Calculations with LDA in CP2K are used to find the strain along [1-100] under uniaxial stress at which the minimum direct gap of MoS2 (P6_3/mmc) equals 1.735 eV to within 0.009 eV. Only -2, -1, 0, +1 and +2 % are available as settings for the runs.

The first run, at −2 %, gives 1.869 eV. With 0 %, the next run gives 1.776 eV. This follows from the first run, which used the outermost setting and returned a value that was too high, so only one side of the range was left to search. The last two runs, joined by a straight line, point to roughly +0.9 %. Run at +1 %: 1.732 eV. That meets the target of 1.735 eV within the set tolerance, so no further runs are needed.